**Finding the share of Ge replaced by Sn at which SiGe3O8 (P2/m) reaches a given band gap**

The task is to determine at which share of Ge replaced by Sn the band gap of SiGe3O8 (P2/m) comes to 1.053 eV within 0.020 eV. Each run is an rVV10 calculation in VASP. The calculations were done on structures relaxed beforehand with a separate method, PBE. Only the settings 0, 33.3, 66.7 and 100 % are open to calculation, so the search proceeds over this list alone.

We begin at 33.3 % and obtain 1.366 eV. Because the value is too high and one point fixes no direction, we take a second point at 0 %, where we find 1.799 eV.

Drawing a straight line through the last two results, we expect the target near 57 %. We therefore run at 66.7 %, the closest setting available, and obtain 1.100 eV. The last step went the right way but not far enough, so we continue further to 100 %. This gives 1.058 eV. Since this is close enough to the target of 1.053 eV, no further runs are needed.